For Co4Si3Ge (R3), the biaxial strain in the (0001) plane is sought at which the mean nearest-neighbour distance comes to 2.298 Å within 0.001 Å. The runs use PBEsol in VASP. Calculations are available only at the following settings: -2.25, -1.5, -0.75 and 0 %.

A first run is made at 0 %. It gives 2.313 Å. It is known that stretching a crystal usually moves its atoms apart. As the value is too high, the search moves to -0.75 % and obtains 2.306 Å.

The last two runs, joined by a straight line, meet the target at about -1.61 %. The run at -1.5 %, the nearest available, gives 2.297 Å. This is within the tolerance, which ends the search after three runs.